At which biaxial strain in the (0001) plane does the volume per atom of Ta3SiC2 (P6_3/mmc) reach 12.66 Å³, within 0.01 Å³? This is answered by calculations with r2SCAN in the unnamed code. Calculations are available only at the following settings: -1.5, -1, -0.5 and 0 %.

We begin at 0 %, which yields 12.79 Å³. Result so far: too high. Physical basis for the next step: stretching a crystal usually gives it more volume. Next setting: −0.5 %, giving 12.74 Å³. A straight line through the last two points puts the target near −1.30 %. We run at −1.5 %, the nearest available setting, and obtain 12.66 Å³. This agrees with the target of 12.66 Å³ to within the tolerance, which ends the search after three runs.